We sought the pressure at which the minimum direct gap of AlP (zinc blende) reaches 4.251 eV within 0.008 eV, using HSE06 calculations in PySCF. The structures entering these calculations had been optimized with PBEsol. Calculations are available only at the following settings: 0, 0.5, 1 and 1.5 GPa.

We began at 0 GPa, which yields 4.198 eV.

A value below the target at the limiting setting restricted the search to the settings on the opposite side. Accordingly, 0.5 GPa was chosen for the second run, and it gave 4.252 eV. With the target of 4.251 eV reproduced within the tolerance, the search is complete.